Among 14 crystals of three elements, the target is a mean nearest-neighbour distance of 1.8945 Å to within 0.0300 Å. Calculations use PET-OMat-S in UPET and treat one candidate at a time.

The mean atomic mass of each candidate is known in advance:

| candidate | mean atomic mass (u) |
|---|---|
| Al5GaN6 (P31m) | 24.1 |
| Ni3PtSi8 (Cmmm) | 49.7 |
| Cd4TeS3 (Amm2) | 84.2 |
| ZrTiN2 (Cm) | 41.8 |
| YZr2Hf (Pmm2) | 112.5 |
| Zn2Re2O7 (Fd-3m) | 55.9 |
| CoNiC4 (R-3m) | 27.6 |
| MgZrF6 (Fm-3m) | 28.7 |
| PbClF (P4/nmm) | 87.2 |
| Ni2Cu2Rh (I4/mmm) | 69.5 |
| HfCoF6 (Fm-3m) | 43.9 |
| ZnCuS4 (P2_1/c) | 42.9 |
| Si14GeC (P3m1) | 29.9 |
| NbMnC (I-4m2) | 53.3 |

Earlier results show a trend for crystals of three elements. Those whose mean atomic mass is higher mostly have a larger mean nearest-neighbour distance, and this guides the selection.

Candidate 1, YZr2Hf, yields 3.1981 Å.

Since the value is above the target, the next candidate has a lower mean atomic mass: Al5GaN6 at 24.1 u, giving 1.9063 Å.

This crystal fits the requirement within the tolerance, which completes the search after two runs.